## In4CdAs4Se (R3m): formation energy as controlled by share of In replaced by Tl

Target: a formation energy of -0.303 eV/atom ± 0.010 eV/atom for In4CdAs4Se (R3m). The setting varied is share of In replaced by Tl, and each run is a PBE calculation in the unnamed plane-wave code. The available settings are limited to 0, 25, 50, 75 and 100 %.

At 100 %, the starting point, the result is -0.013 eV/atom.

The first run used a setting at one end of the available range, and its value was too high. Only settings on one side therefore remain, and the next is 50 %, which gives -0.154 eV/atom.

Still short of the target, though heading the right way. Continuing to 25 % gives -0.232 eV/atom.

On a straight-line estimate the target falls at about 2 %, so the next run is at the nearest setting, 0 %. It gives -0.308 eV/atom.

The result falls within the tolerance, which completes the search.

Below is a complete list of the runs described in this section, in chronological order.

```
share replaced (%)  formation energy (eV/atom)
100                                     -0.013
50                                      -0.154
25                                      -0.232
0                                       -0.308
```